## Finding the share of Ni replaced by Al for a set lattice parameter a in NiCuSb2 (P-3m1)

The search varies the share of Ni replaced by Al until the lattice parameter a of NiCuSb2 (P-3m1) matches 4.097 Å within 0.003 Å, using LDA in CP2K. Runs are possible at 0, 11.11, 16.67 and 25 % only.

The first run, at 11.11 %, gives 4.062 Å. The value is too low, and a single run gives no direction, so the next run uses 16.67 %. It yields 4.078 Å. By a linear estimate from the last two runs, the target lies at about 23.3 %. At the nearest setting, 25 %, the result is 4.098 Å. This result is close enough to 4.097 Å, and the search ends after three runs.

The runs above are summarized in the next table, in the order in which they took place.

```
share replaced (%),a (Å)
11.11,4.062
16.67,4.078
25,4.098
```